The task is to find which of 9 crystals that contain magnesium has a minimum optical phonon frequency of 59 cm⁻¹, within 5 cm⁻¹. We shall calculate the minimum optical phonon frequency with PBEsol+D3(BJ) in SIESTA 5.4.2, taking one candidate after another.

Here is the volume per atom of each candidate, as found in earlier calculations.

```json
[
  {"candidate": "MgCd4Se5 (I-4m2)", "volume per atom (Å³)": 27.502},
  {"candidate": "CaMgZn4As4 (P2/m)", "volume per atom (Å³)": 18.941},
  {"candidate": "MgI2 (R-3m)", "volume per atom (Å³)": 31.762},
  {"candidate": "MgGeN2 (P3m1)", "volume per atom (Å³)": 11.980},
  {"candidate": "MgHgTe2 (I-42d)", "volume per atom (Å³)": 33.149},
  {"candidate": "KMgSb (P4/nmm)", "volume per atom (Å³)": 29.435},
  {"candidate": "Mg2HgTe2Se (I-4m2)", "volume per atom (Å³)": 30.798},
  {"candidate": "Mg2SeS (R-3m)", "volume per atom (Å³)": 18.422},
  {"candidate": "MgSnN2 (P3m1)", "volume per atom (Å³)": 14.087}
]
```

For crystals that contain magnesium, earlier results suggest that the minimum optical phonon frequency is mostly lower where the volume per atom is larger. This is our guide in choosing the next candidate.

We start with MgHgTe2, whose minimum optical phonon frequency comes out as 18 cm⁻¹. Since the value is too low, we look for a smaller volume per atom. MgCd4Se5 has 27.502 Å³, and its result is 32 cm⁻¹. If we draw a straight line through the last two results, the target falls at a volume per atom of roughly 16.611 Å³. The closest remaining candidate is Mg2SeS (18.422 Å³), which gives 148 cm⁻¹. The result is above the target, so the next candidate should have a larger volume per atom. We choose CaMgZn4As4, with 18.941 Å³, and get 58 cm⁻¹. That is close enough to the target of 59 cm⁻¹, so the search ends with this crystal.